This search targets a lattice parameter a of 9.079 Å, within 0.005 Å, for Hf3N4 (Fd-3m), varying the share of Hf replaced by Zr. All runs use PET-MAD-S 1.6 in UPET. Runs can be performed at 0, 33.3, 66.7, 83.3 and 100 %, and at no other setting.

The search starts at 33.3 %, with a result of 9.044 Å.

The value is too low. One run does not indicate the direction, so a second run follows at 0 %, giving 9.015 Å.

A linear estimate based on the last two runs points to about 73 %, and the nearest available setting, 66.7 %, yields 9.081 Å.

The deviation from the target is within the tolerance. The search therefore ends.